CdTe (wurtzite) and share of Cd replaced by Mg: a step-by-step search for a wanted lattice parameter a

The task is to find the share of Cd replaced by Mg at which CdTe (wurtzite) has a lattice parameter a of 4.5617 Å, give or take 0.0010 Å. We use PET-OMAD-S in UPET and try one setting after another. Only 0, 25, 50, 75 and 100 % are available as settings for the runs, and any answer must be chosen from among them.

To get started, we calculate at 50 % and obtain 4.5709 Å. So far the result is too high. With only one point we do not know which way the setting should move, so a second run at 0 % follows, giving 4.5842 Å.

Using a straight line through the last two points, we estimate that the target lies at about 85 %. The run at 75 %, the nearest available setting, yields 4.5641 Å. The value moved toward the target without reaching it, so we take a further step to 100 %. The result is 4.5580 Å. The target 4.5617 Å lies between the results for 75 % and 100 %, which are neighbouring settings, yet neither result falls within the tolerance. The closer of the two is 75 %, with 4.5641 Å. A straight line between the two results would reach the target at about 85 %.